Among 13 crystals that contain beryllium, one with a volume per atom within 0.6 Å³ of 15.3 Å³ is sought. Calculations are performed with PBE in VASP for a single candidate at a time.

For all candidates, the mean atomic mass is available in advance, as shown below.

| candidate | mean atomic mass (u) |
|---|---|
| Be3TeSe2 (P1) | 52.10 |
| Zn2BeTe3 (P6/mmm) | 87.10 |
| Ta2Be (F-43m) | 123.64 |
| Zn3BeSe4 (I-42m) | 65.13 |
| BaBe4Ag (F-43m) | 46.87 |
| Be3PdP3 (Pm-3m) | 32.34 |
| NaBe5H (P6/mmm) | 9.87 |
| BeB (WC type) | 9.91 |
| Zr2BeS4 (Pm) | 45.67 |
| Be5Te (P321) | 28.78 |
| Be2H3O (Cmmm) | 6.17 |
| Zn3BeSe4 (Cm) | 65.13 |
| Be2H3 (R-3c) | 4.21 |

In earlier results for crystals that contain beryllium, the crystals with a higher mean atomic mass mostly also have a larger volume per atom. The search makes use of this. Starting with Be2H3, one obtains a volume per atom of 6.3 Å³. As the result falls short of the target, the next candidate should have a higher mean atomic mass. Be3TeSe2, at 52.10 u, is chosen and yields 19.2 Å³. The last two results, joined by a straight line, point to a mean atomic mass of about 37.62 u. Calculation for the nearest remaining candidate, Be3PdP3 with 32.34 u, returns 15.3 Å³. Accordingly, this is the crystal sought, and the search is concluded.